Here we look for a crystal with a mean nearest-neighbour distance of 2.812 Å, within 0.040 Å, among 12 crystals of three elements. One candidate at a time is calculated with PET-OMAD-S using UPET 0.3.1.

The mean atomic mass of each candidate is already known, as listed in the table below.

```
candidate     structure  mean atomic mass (u)
InIrBi     half-Heusler                   172
Al8Ru3Os           Immm                    59
MgNi3B            Pm-3m                    42
GaIn5N6            P3m1                    61
In5Te3S2         I4/mmm                   102
Ga2AsN             P3m1                    57
Ba3WS6            Fm-3m                    79
Si7GeC6              Cm                    24
W2TeO9             Cmmm                    53
GaInS2           Pmn2_1                    62
ZrVN             P4/nmm                    52
Nb4SeS3           P-6m2                    68
```

Since earlier results for crystals of three elements show that a higher mean atomic mass mostly comes with a larger mean nearest-neighbour distance, the mean atomic mass gives us a hint about where to look. To start, we calculate W2TeO9 and obtain 1.908 Å. This is too low, so a crystal with a higher mean atomic mass is taken next: InIrBi, with 172 u. It gives 2.807 Å. Here we have found the crystal we wanted, after two runs.